Finding the biaxial strain in the (0001) plane that gives ScAlN2 (P3m1) a chosen mean nearest-neighbour distance

Using PBEsol in Quantum ESPRESSO, I searched for the biaxial strain in the (0001) plane at which ScAlN2 (P3m1) has a mean nearest-neighbour distance of 1.9446 Å, with a tolerance of 0.0008 Å. It should be said that runs could only be carried out at -1.2, 0, +1.2 and +2.4 %, and no intermediate settings were considered.

Starting at +2.4 % gives a value of 1.9501 Å. It is known that stretching a crystal usually moves its atoms apart. As the result up to this point was too high, this pointed towards 0 %, which gave 1.9398 Å. A straight line through the last two runs reaches the target at about +1.1 %. The nearest available setting is +1.2 %, which gives 1.9445 Å. This lies close enough to the target of 1.9446 Å, and the search was therefore stopped after three runs.

The table below lists all of the runs described above, in the order in which they were carried out.

```
strain (%)  mean nearest-neighbour distance (Å)
2.4                                      1.9501
0                                        1.9398
1.2                                      1.9445
```